Selecting from crystals that contain silicon a crystal of given minimum direct gap

The question here is which of 16 crystals that contain silicon has a minimum direct gap of 1.4 eV, within 0.1 eV. The minimum direct gap is calculated with LDA in FLEUR, for one candidate at a time. It should be said that the structures were not relaxed in these calculations but had been relaxed beforehand with PBEsol.

Each candidate's mean atomic mass is known beforehand, as the following table shows.

```
candidate	structure	mean atomic mass (u)
SiGeSnPbO8	P2	46
SiGeSn2O8	Cmmm	39
CdSiCS	P3m1	46
Si3N4	Fd-3m	20
TiSiC2	P3m1	25
Si3N4	I-43d	20
SiO2	I4_1/amd	20
ZrSiC2	R3m	36
VCoSi	half-Heusler	46
Si3SnO8	P2/m	28
MgSiSb2	I-42d	74
ZrSiC2	P3m1	36
ZnSiN2	R3m	30
SiGe	I-4m2	50
Si3SnO8	Cmmm	28
SiGe	P3m1	50
```

Earlier results for crystals that contain silicon show that those with a higher mean atomic mass mostly have a smaller minimum direct gap. This guides the choice among the candidates. The search starts with Si3SnO8 (Cmmm), and the result is 3.3 eV. This is too high, so a crystal with a higher mean atomic mass comes next: SiGeSnPbO8, whose mean atomic mass is 46 u. It gives 0.9 eV. A linear estimate through the last two points gives a mean atomic mass of about 42 u for the target. The remaining candidate closest to this is SiGeSn2O8, with 39 u, and the calculation gives 1.4 eV. That agrees with 1.4 eV within the tolerance, so this crystal is the one we were looking for.